**Selection by mean nearest-neighbour distance from crystals of space group Pmm2**

This entry searches 9 crystals of space group Pmm2 for a mean nearest-neighbour distance of 2.376 Å within 0.040 Å, calculating one candidate at a time by PET-OMAD-S+D3(BJ) in UPET. The table below gives the known mean atomic mass of all candidates.

| candidate | mean atomic mass (u) |
|---|---|
| AlIn3Sb4 | 107 |
| AlIn3N4 | 53 |
| GaB3P2N2 | 24 |
| Al4Sb3As | 69 |
| GaInAsP | 73 |
| InB3P2N2 | 30 |
| WMo3S8 | 61 |
| Al3InSb4 | 85 |
| AlB3P2N2 | 19 |

Among crystals of space group Pmm2, a higher mean atomic mass has mostly gone with a larger mean nearest-neighbour distance in earlier results. I let this guide which candidate to try. A first calculation, for GaB3P2N2, gives a mean nearest-neighbour distance of 1.605 Å. Since the result lies below the target, I choose a candidate with a higher mean atomic mass. It is GaInAsP (73 u), and the result is 2.424 Å. A linear estimate from the last two results places the target near a mean atomic mass of 70 u. The closest remaining candidate is Al4Sb3As (69 u). It gives 2.542 Å. The result for Al4Sb3As moved away from the target, against the rule of thumb, so mean atomic mass is not all that counts. I continue the search. Since the result lies above the target, I choose a candidate with a lower mean atomic mass. It is WMo3S8 (61 u), and the result is 2.380 Å. This crystal fits 2.376 Å, and it ends the search after four runs.